We want the pressure that brings the mean nearest-neighbour distance of TiSiO4 (P2/c) to 1.788 Å, allowing 0.002 Å either way. Calculations with MS2 in VASP settle this. We can only run the calculation at 0, 4, 8 and 16 GPa.

We start at 0 GPa, which gives 1.809 Å.

So far the result is too high. We know that pressure usually brings the atoms closer together, and that points the search toward 4 GPa. The run with 4 GPa gave 1.798 Å.

Drawing a straight line through the last two results puts the target at about 7.6 GPa. We run at 8 GPa, the closest setting available, and get 1.789 Å.

That falls within the tolerance, which finishes the search after three runs.